Objective: an electron affinity of 5.857 eV ± 0.010 eV for Ge2CO2 (single layer), reached by adjusting the biaxial strain in its plane. Method: PBE+D3(BJ), run in Quantum ESPRESSO. The search is confined to -3, -1.5, 0, +1.5 and +3 %, since runs are possible at these settings only.

Starting at −1.5 %, the result is 5.730 eV. Since the value is too low and one run does not show the trend, the next run is at 0 %. Result: 5.794 eV.

By a linear estimate the target lies at about +1.5 %. The nearest setting, +1.5 %, is run next and gives 5.857 eV. This is within tolerance of the target, and the search ends.